**Selecting a crystal by effective electron mass from crystals that contain potassium**

Among 9 crystals that contain potassium, we look for one whose effective electron mass equals 0.349 mₑ, within 0.020 mₑ, calculating one candidate after another with WC in GPAW. From earlier calculations, the minimum direct gap of every candidate is already known:

```
candidate                 minimum direct gap (eV)
K3Sb (Fm-3m)                                0.862
KLuS2 (R-3m)                                2.988
K2SnCl6 (Fm-3m)                             2.399
KNbO3 (cubic perovskite)                    2.172
KZnF3 (cubic perovskite)                    5.516
KSnAs (P6_3mc)                              0.463
Rb2KScF6 (Fm-3m)                            6.613
K2PdBr4 (P4/mmm)                            1.197
K3BrO (Pm-3m)                               0.995
```

For crystals that contain potassium, earlier results indicate that the minimum direct gap and the effective electron mass mostly rise together. The search therefore picks candidates by their minimum direct gap. A calculation on K2PdBr4 opens the search and returns 0.781 mₑ. Since the value is too high, the next choice is KSnAs, with a smaller minimum direct gap of 0.463 eV. The calculation returns 0.099 mₑ. From a straight line through the two latest points, the target lies at a minimum direct gap of about 0.732 eV. Among the rest, K3Sb with 0.862 eV is closest. It returns 0.123 mₑ. Too low, so we turn to K3BrO, whose minimum direct gap of 0.995 eV is larger. It gives 0.356 mₑ. That identifies the crystal in question, which ends the search after four runs.